It is asked at which isotropic strain the energy above the undeformed crystal of Al (fcc) reaches 4.2 meV/atom, within 1.0 meV/atom. The question is answered by calculations with r2SCAN in the unnamed plane-wave code. The settings open to calculation are restricted to -3, -2.5, -2, -1.5, -1 and −0.5 %.

A first calculation is made at −1.5 %, giving 9.8 meV/atom.

Because the current result is too high and the energy rises as the crystal is deformed further, the search proceeds to −0.5 %. The value found there is 1.0 meV/atom.

The target lies between the results at −1.5 % and −0.5 %, so the next run is made at −1 %, between the two. It gives 4.3 meV/atom.

Since this falls within the tolerance, the search is complete, three runs having been made.

A summary of every run described so far is provided below, with the runs listed in the order in which they were made.

| strain (%) | energy above the undeformed crystal (meV/atom) |
|---|---|
| −1.5 | 9.8 |
| −0.5 | 1.0 |
| −1 | 4.3 |